**A search over the biaxial strain in the (111) plane for a target volume per atom in CoSi (P2_13)**

The aim is a volume per atom of 10.972 Å³ for CoSi (P2_13), within 0.020 Å³, by changing the biaxial strain in the (111) plane. Each setting was calculated with PBE, using Quantum ESPRESSO. One thing to be aware of is that the setting cannot be varied freely. Runs are possible at 0, +0.8, +1.6 and +2.4 % and at no other values.

I started at 0 %, which gives 10.866 Å³. The current result is too low, and stretching a crystal usually gives it more volume. Putting those two together, the next setting to try was +0.8 %. It gave 10.979 Å³. This is close enough to the target of 10.972 Å³, and the search ends after two runs. Exactly 10.972 Å³ would lie at about +0.750 %, judging by interpolation between the runs.